Among 13 crystals of space group P-6m2 that contain nitrogen, we look for one with a density of states near the Fermi level of 0.27 states/eV per atom, within 0.02 states/eV per atom. Each candidate is calculated in turn, using PBE+D3(BJ) in VASP 6.6.1.

For reference, the table below lists the volume per atom of every candidate, taken from earlier calculations.

```json
[
  {"candidate": "AlP3N4", "volume per atom (Å³)": 11.412},
  {"candidate": "LiNbNCl", "volume per atom (Å³)": 12.644},
  {"candidate": "CdSiN2", "volume per atom (Å³)": 14.389},
  {"candidate": "LiVBrN", "volume per atom (Å³)": 12.396},
  {"candidate": "LiVNCl", "volume per atom (Å³)": 11.303},
  {"candidate": "CuSiN2", "volume per atom (Å³)": 10.692},
  {"candidate": "NbMoN2Cl2", "volume per atom (Å³)": 14.575},
  {"candidate": "HgSiN2", "volume per atom (Å³)": 14.597},
  {"candidate": "WMoBr2N2", "volume per atom (Å³)": 14.486},
  {"candidate": "AlAsPN", "volume per atom (Å³)": 16.205},
  {"candidate": "AlPN2", "volume per atom (Å³)": 12.166},
  {"candidate": "NbMoI2N2", "volume per atom (Å³)": 16.949},
  {"candidate": "BeSiN2", "volume per atom (Å³)": 9.370}
]
```

Earlier results for crystals of space group P-6m2 that contain nitrogen show that those with a larger volume per atom mostly have a higher density of states near the Fermi level. This guides the choice of the next candidate. The search begins with NbMoN2Cl2, which gives 0.83 states/eV per atom. That is too high, so next we take a crystal with a smaller volume per atom: BeSiN2, whose volume per atom is 9.370 Å³. It gives 0.09 states/eV per atom. The linear estimate from the last two results places the target near a volume per atom of 10.636 Å³. The closest remaining candidate is CuSiN2, at 10.692 Å³, which yields 0.26 states/eV per atom. So this crystal is the answer, matching 0.27 states/eV per atom closely enough.